On the elastic constant C44 of crystals of space group P3m1 and the choice of a crystal with a set value

Which of 9 crystals of space group P3m1 comes to an elastic constant C44 of 70.0 GPa, within 5.0 GPa, was determined through successive PET-OMAD-S calculations in UPET, one candidate per run.

Values of the volume per atom from earlier calculations are available for all candidates and are given in the table.

```
candidate,volume per atom (Å³)
Ge2SnSe2S,22.54
HfTaWC3,11.07
InCuAu2Bi,20.43
TaW2MoN4,11.90
Ti3Al2W3C4,12.01
ScAlN2,12.26
InBN2,10.47
Al2CS,15.35
ZnSiAsP,20.28
```

In earlier results for crystals of space group P3m1, the elastic constant C44 mostly falls as the volume per atom rises, and this relation guided which candidate came next. The search begins with Ti3Al2W3C4, which gives 146.5 GPa. Too high a value calls for a larger volume per atom, so Al2CS, with 15.35 Å³, follows and gives 43.5 GPa. The result lies below the target, and the search moves to a smaller volume per atom. For ScAlN2 (12.26 Å³) the calculation yields 69.5 GPa. Its result meets the target of 70.0 GPa within the tolerance, which identifies it as the crystal sought.